## Search over strain along [11-20] under uniaxial stress for a chosen volume per atom of ScZn3InO6 (R3m)

Which strain along [11-20] under uniaxial stress gives ScZn3InO6 (R3m) a volume per atom of 12.483 Å³, within 0.004 Å³? Each run is a PET-OMAD-S calculation in UPET 0.3.1. Calculations can be done at 0, +1, +2 and +3 % only.

First run at 0 %: 12.451 Å³.

So far the result is too low. Because stretching a crystal usually gives it more volume, the search moves to +1 %. The result there is 12.481 Å³. This is within the tolerance, so the search ends.